At which pressure does the lattice parameter a of GePb3C2 (P3m1) reach 3.7008 Å, within 0.0030 Å? Calculations with r2SCAN in the unnamed plane-wave code answer this. Only the settings 0, 1, 2 and 3 GPa are available for a run, and the search stays within them.

The search begins at 2 GPa, which gives 3.7199 Å. So far the value is too high. We know that pressure usually shortens the lattice parameters. This points to 3 GPa as the next setting, and it yields 3.6998 Å. With this value inside the tolerance, no further run is needed.